### Data on NaRhO2 (R-3m): band gap versus biaxial strain in the (0001) plane

At which biaxial strain in the (0001) plane does the band gap of NaRhO2 (R-3m) come to 0.91 eV, within 0.02 eV? The question was answered with PBEsol calculations carried out in SIESTA. Runs are available at -3, -1.5, 0, +1.5 and +3 % and at no other settings, which means the setting in question can only be one of these.

The first run, at 0 %, gives 1.18 eV. This is too high, and since one run alone does not show which way to go, a second run is made at +1.5 %, giving 1.05 eV. Drawing a straight line through the two most recent points puts the target at roughly +3.1 %, and the run at +3 %, the nearest available setting, yields 0.92 eV. This satisfies the tolerance, and the search is complete.